Target: a formation energy of -0.59 eV/atom, tolerance 0.03 eV/atom, among 11 crystals that contain tin. The calculations use PET-MAD-S 1.6 in UPET and treat one candidate at a time. Each candidate already has a calculated mean nearest-neighbour distance. The values are these:

| candidate | mean nearest-neighbour distance (Å) |
|---|---|
| Cs2SnAs2 (Ibam) | 3.107 |
| Cu2AuPdSn4 (Pmm2) | 2.677 |
| SiGe6Sn (Pm) | 2.469 |
| SnPb2Se3 (P-3m1) | 3.060 |
| Sn2TeSe (R-3m) | 3.073 |
| GeSn2S3 (P-3m1) | 2.825 |
| Cs2SnPbBrCl5 (I4mm) | 3.041 |
| SnTe (rock salt) | 3.193 |
| ZnGeSn2P4 (I-4) | 2.431 |
| ZrTiSn2 (Pmn2_1) | 2.822 |
| AuSn (CsCl type) | 3.038 |

In crystals that contain tin, a larger mean nearest-neighbour distance usually comes with a lower formation energy, according to earlier results. The search relies on this. The first candidate is Cu2AuPdSn4, with a formation energy of -0.12 eV/atom. That is too high, so the next candidate has a larger mean nearest-neighbour distance: ZrTiSn2, at 2.822 Å. It gives -0.35 eV/atom. A linear estimate points to a mean nearest-neighbour distance of roughly 2.973 Å. The closest remaining candidate is AuSn, with 3.038 Å. It yields 0.06 eV/atom. The rule of thumb fails for AuSn, whose result lies further from the target. Other factors than the mean nearest-neighbour distance matter too. Since the value is too high, we choose Cs2SnAs2, whose mean nearest-neighbour distance is larger at 3.107 Å. Its result is -0.58 eV/atom. This is the crystal sought. The search takes four runs in all.